Mg3Cd3Te5Se (P3m1): search over shear strain between [11-20] and [1-100] for a target band gap

The question was at which shear strain between [11-20] and [1-100] the band gap of Mg3Cd3Te5Se (P3m1) came to 1.77 eV, within 0.01 eV. This was answered by HSE06@PBE calculations in GPAW. Before these runs, the structures had been relaxed using PBE. The runs were limited to 0, +1.5, +3 and +4.5 %. No other settings were possible.

First run at 0 %: 1.85 eV. The result of the first run, made at an end of the range of settings, was too high. That left only the settings on one side. +3 % was tried next and gave 1.77 eV. This result was close enough to the target of 1.77 eV, within the tolerance, and the search was finished.